Here the search runs over crystals, not settings: 8 crystals that contain niobium, each calculated in turn with r2SCAN+rVV10 in VASP, until one has a minimum direct gap of 2.600 eV within 0.040 eV. The structures themselves were relaxed with LDA, not with the method used for the values.

We already have the mean atomic mass for all of them, as listed below.

```
candidate,mean atomic mass (u)
Li2TaNbO6 (R-3),38
ScNbO4 (P-4m2),34
NbAlO4 (P-4m2),31
LuNbO4 (P-4m2),55
YNbO4 (P-4m2),41
Li2TaNbO6 (C2/m),38
K2TaNbO6 (P4/mmm),45
NbInPb2O6 (P4/mmm),72
```

In earlier results for crystals that contain niobium, the minimum direct gap mostly falls as the mean atomic mass rises, so a higher mean atomic mass points to a smaller minimum direct gap. This guides our choice.

First comes K2TaNbO6: 2.439 eV.

That is too low, so the next crystal should have a lower mean atomic mass: YNbO4, with 41 u. It gives 2.593 eV.

After two runs, YNbO4 reaches 2.593 eV, which meets the target of 2.600 eV.